At which pressure does the longitudinal speed of sound of Al (fcc) reach 7.351 km/s, within 0.100 km/s? Calculations with PET-OMAD-S in UPET 0.3.1 are used to find it. The available settings are 0, 2.5, 5 and 10 GPa, and runs at any other setting are not possible.

A first calculation at 0 GPa yields 6.884 km/s. Because the first run sat at the edge of the range and its value was too low, the search can only move in one direction. 2.5 GPa is next and yields 7.067 km/s. From the last two runs, a linear estimate gives roughly 6.4 GPa. The closest setting that can be used is 5 GPa. It yields 7.543 km/s. Between the neighbouring settings 2.5 GPa and 5 GPa the result passes through 7.351 km/s, yet neither is within tolerance. The nearer of the two is 5 GPa, giving 7.543 km/s. The linear estimate for the target is about 4.0 GPa.